This search identifies, among 11 crystals of space group Pm that contain nitrogen, a crystal whose bulk modulus equals 137.70 GPa within 6.00 GPa, calculating one candidate at a time (PET-OMat-S, UPET). From earlier calculations, the candidates have the following volumes per atom:

| candidate | volume per atom (Å³) |
|---|---|
| Si5PbN8 | 11.6 |
| Y2ScIn5N8 | 13.3 |
| Y3Sc4GaN8 | 12.7 |
| Al4In4P3N5 | 16.7 |
| Zr5HfC2N4 | 12.4 |
| Al4AsP2N | 18.5 |
| GaInSbN | 23.2 |
| ScAlIn2N4 | 14.3 |
| Ta2NbCN2 | 11.8 |
| Al4B4P3N5 | 10.1 |
| ScAlGa2N4 | 12.2 |

For crystals of space group Pm that contain nitrogen, earlier results link a larger volume per atom mostly to a lower bulk modulus. This guides the selection.

1. We start with Ta2NbCN2, whose bulk modulus comes out as 284.01 GPa.
2. To lower the result, the next candidate has a larger volume per atom: Al4AsP2N at 18.5 Å³, yielding 86.17 GPa.
3. A linear estimate places the target near a volume per atom of 16.8 Å³. The closest remaining candidate, Al4In4P3N5 at 16.7 Å³, yields 105.06 GPa.
4. Linear estimation suggests a volume per atom of about 13.6 Å³. Among those left, Y2ScIn5N8 (13.3 Å³) is closest, with a result of 158.47 GPa.
5. Joining the last two results by a straight line gives a volume per atom of about 14.6 Å³ for the target. ScAlIn2N4, with 14.3 Å³, is nearest and gives 136.09 GPa.

This crystal is the one sought, and the search ends.